Calculations (r2SCAN, VASP) are used to find at which pressure the lattice parameter a of InCu3PdBi (P-6m2) equals 4.556 Å, to within 0.004 Å. No settings other than 0, 2, 4 and 8 GPa can be run.

The search begins at 0 GPa, which gives 4.582 Å.
The value so far is too high. Since pressure usually shortens the lattice parameters, the next setting was taken on the side this indicates: 2 GPa, which gave 4.558 Å.
This meets the target of 4.556 Å within the tolerance. No further runs were made.